## Screening films that contain aluminium by ionisation energy

Target: an ionisation energy of 5.51 eV, within 0.03 eV. Candidates: 9 films that contain aluminium. Method: PBEsol in VASP 6.6.1, one calculation per candidate. For every candidate, earlier calculations provide the mean nearest-neighbour distance, listed below.

```
candidate            crystal structure                    film  mean nearest-neighbour distance (Å)
Sc4Al2Ga3N9(10-10)                   –  8 Å, Al at the surface                                1.960
Al2SbP(11-20)                      R3m                  10.3 Å                                2.427
Al3Ga5In2N10(11-20)                  –  8 Å, In at the surface                                1.900
Al2Ga3Sb2As3(11-20)                R3m                   8.3 Å                                2.486
Al2GaN3(010)                      Imm2                  14.1 Å                                1.873
Al2Ge2O7(001)                     C2/c                   9.1 Å                                1.748
AlAs(110)                            –  8 Å, As at the surface                                2.438
AlIn2P3(010)                        Cc                  10.5 Å                                2.406
Al2Ga3As5(100)                   I-4m2                   4.0 Å                                2.399
```

Previous results for films that contain aluminium point to a simple pattern. Where the mean nearest-neighbour distance is larger, the ionisation energy is mostly lower, and the search follows that.

1. For the first candidate, Al2GaN3(010), the calculated ionisation energy is 5.64 eV.
2. Above target. Next is Al3Ga5In2N10(11-20), chosen for its larger mean nearest-neighbour distance (1.900 Å), and it gives 5.53 eV.

That is a match, which ends the search after two runs.